**KMgF3 (cubic perovskite): volume per atom against biaxial strain in the (001) plane**

Question: at which biaxial strain in the (001) plane does the volume per atom of KMgF3 (cubic perovskite) reach 13.176 Å³, within 0.030 Å³? Calculations with PET-OMAD-S in UPET 0.3.1 answer it. Settings are limited to 0, +1.2, +2.4 and +3.6 %.

The first run, at 0 %, gives 12.719 Å³. The current result is too low. This points to +2.4 %, because stretching a crystal usually gives it more volume, and the run at +2.4 % gives 13.167 Å³. This meets the target of 13.176 Å³ within tolerance, and no further runs are needed.